For BaI2 (Pnma), the volume per atom should reach 46.68 Å³, within 0.10 Å³. The biaxial strain in the (001) plane needed is found with MACE-MPA-0 in MACE. The choice is limited to 0, +1.5, +3 and +4.5 %, since runs are possible only there.

The first run, at 0 %, gives 44.30 Å³. So far the result is too low, and stretching a crystal usually gives it more volume. The search therefore continues with +1.5 %, giving 45.11 Å³. By a straight line through the last two points the target lies at about +4.4 %. The run at +4.5 %, nearest to it, gives 46.69 Å³. The result is within the tolerance, and no further run is needed.